We search for the biaxial strain in the (001) plane that brings the volume per atom of CdP2 (Pna2_1) to 24.3 Å³ ± 0.1 Å³. All runs use PET-OMat-S in UPET 0.3.1. The available settings are -2.4, -1.2, 0, +1.2 and +2.4 %. No other settings can be run.

First run: 0 %, giving 24.0 Å³. The current result is too low. It is known that stretching a crystal usually gives it more volume. This points to +1.2 %, which gives 24.3 Å³. The result meets the target of 24.3 Å³ within the tolerance. The search ends after two runs.